## Tuning the volume per atom of CO2 (Pnma) by biaxial strain in the (100) plane

The biaxial strain in the (100) plane is sought at which the volume per atom of CO2 (Pnma) comes to 15.25 Å³, to within 0.01 Å³. Runs use PET-OMat-S+D3(BJ) with UPET. The entries for this crystal cover -2.25, -1.5, -0.75 and 0 % and no other settings.

The search begins at -2.25 % with a result of 15.11 Å³. The last result is too low. As stretching a crystal usually gives it more volume, the next candidate is -0.75 %, whose run gives 15.25 Å³. This satisfies the tolerance. No more settings are tried.